The question is at which biaxial strain in the (001) plane the strain normal to the plane of In3SbAsP (Pm) reaches -1.16 %. A tolerance of 0.10 % is allowed. Calculations with PBEsol in VASP answer it. We can run the calculation at -2, -1, +1 and +2 %, and at no other setting.

The first run is at -1 %. It gives 0.62 %. The value so far is too high. We know that a crystal that is stretched in a plane usually gets thinner across it. The next setting is therefore +1 %. It gives -0.60 %. Draw a straight line through the last two points. It meets the target near +1.9 %. At +2 %, the closest setting, we get -1.18 %. This is within the tolerance. The search ends.